# Which biaxial strain in the (001) plane gives SnSiO4 (C2) the wanted volume per atom

The volume per atom of SnSiO4 (C2) depends on the biaxial strain in the (001) plane. Which biaxial strain in the (001) plane gives 18.79 Å³, within 0.04 Å³? PBE calculations in VASP 6.6.1 are used to find out. Runs are available only at -3, -2, -1 and 0 %.

Run 1 at -3 % gives 17.92 Å³. Current value: too low. It is known that stretching a crystal usually gives it more volume. That points to -2 %, which gives 18.21 Å³. A straight line through the last two runs reaches the target at about 0.0 %. The nearest setting available is 0 %. It gives 18.81 Å³. This meets the target. At 0 % the value is 18.81 Å³. The search took three runs.

For reference, the table repeats all runs in the order they were carried out.

```
strain (%),volume per atom (Å³)
-3,17.92
-2,18.21
0,18.81
```